Using PET-OMat-S in UPET, we calculate the bulk modulus of 11 crystals that contain aluminium one after the other until one of them comes within 6.00 GPa of 182.48 GPa. The candidates and their volume per atom, as known from earlier calculations, are these:

```
candidate       structure  volume per atom (Å³)
Al3Ga4InSb6As2         Pm                 29.14
TiNbAl2Ru4           Pmm2                 14.86
Al2GaB2N5             R3m                  9.01
AlGa2In2Sb5           R3m                 32.68
Mg2AlCuS4           I-42m                 20.81
SrMg2Al2               Cm                 26.02
YZr2Al3Ni3           Ima2                 16.70
AlIn4As5               Cm                 28.36
Al4AuPd              Cccm                 17.02
ScAlP2               P3m1                 23.51
Al4CuRu            P4/mmm                 16.64
```

In crystals that contain aluminium, as earlier results show, the bulk modulus mostly decreases as the volume per atom becomes larger. This served as our guide in the search.

1. For Al4AuPd, the first candidate, the calculated bulk modulus is 108.78 GPa.
2. The result is below the target. We therefore pick Al2GaB2N5, whose volume per atom is smaller at 9.01 Å³, and obtain 222.87 GPa.
3. Too high, so we move to a larger volume per atom. The candidate TiNbAl2Ru4 has 14.86 Å³ and gives 183.80 GPa.

This crystal therefore meets the requirement, which completes the search after three runs.